At which thickness of a film with (001) faces does TiPt (Pmma) reach a mean nearest-neighbour distance of 2.6950 Å, within 0.0030 Å? PBEsol calculations in VASP answer this. Runs can be made at 4.8, 9.6, 14.5 and 19.3 Å only.

A first run at 19.3 Å yields 2.7020 Å.

With the extreme setting the value is too high, which leaves settings on one side only. 14.5 Å comes next and gives 2.6942 Å. This lies within the tolerance. Done after two runs.